For ZnO (wurtzite), the biaxial strain in the (0001) plane is varied until the bulk modulus reaches 153.40 GPa within 1.00 GPa. Each run is a PBEsol calculation in Quantum ESPRESSO. No values are stored for settings other than -1, 0, +1 and +2 %.

The search opens with a run at 0 %, which gives 147.05 GPa. One run cannot show the direction, and this one came out too low. The next run, at +2 %, gives 134.01 GPa. A linear estimate from the previous two runs gives about -1.0 %. Next comes -1 %, the nearest available setting, with 153.05 GPa. This is within the tolerance, so the search ends here.

Each run mentioned so far is given below, in order of execution.

```
strain (%)  bulk modulus (GPa)
0                       147.05
2                       134.01
-1                      153.05
```